Candidate by candidate, r2SCAN calculations in the unnamed plane-wave code test 12 crystals that contain nitrogen for a shear modulus within 6.0 GPa of 150.9 GPa.

From earlier calculations, the volume per atom of each candidate is known. The values are as follows.

```
candidate          volume per atom (Å³)
AlGaAsN (P222_1)                   16.1
TaNbCN (Pmm2)                      11.1
AlGaPN (P222_1)                    15.1
Ti3NbN4 (P4/mmm)                    9.8
Al6AsN5 (P31m)                     11.9
Zr3N4 (I-43d)                      15.9
TiWN (Pmn2_1)                      12.0
Al5AsP3N (Imm2)                    18.4
Nb4Si2CN (P-3m1)                   13.8
ZrTi2NbN4 (P4mm)                   10.5
ZrHfTi2N4 (I-4m2)                  10.8
Al2Ga2Sb2PN (P2)                   21.2
```

Earlier results for crystals that contain nitrogen show that those with a larger volume per atom mostly have a lower shear modulus. This trend guides the choice of candidates.

For Zr3N4, the first candidate, the calculation returns 24.2 GPa. To raise the value, we try Ti3NbN4, with a volume per atom of 9.8 Å³, which is smaller. It returns 183.6 GPa. A linear estimate from the last two results points to a volume per atom near 11.1 Å³. The closest candidate left is TaNbCN, at 11.1 Å³, which yields 191.2 GPa. The value for TaNbCN moves the wrong way. Other factors besides the volume per atom are at work, so we keep searching. Since the value lies above the target, we choose Nb4Si2CN for its larger volume per atom, 13.8 Å³. Its result is 101.3 GPa. The last two results, joined by a straight line, suggest a volume per atom of about 12.3 Å³. Among those left, TiWN (12.0 Å³) fits best. Its result is 149.2 GPa. With that, the search finds its crystal and ends.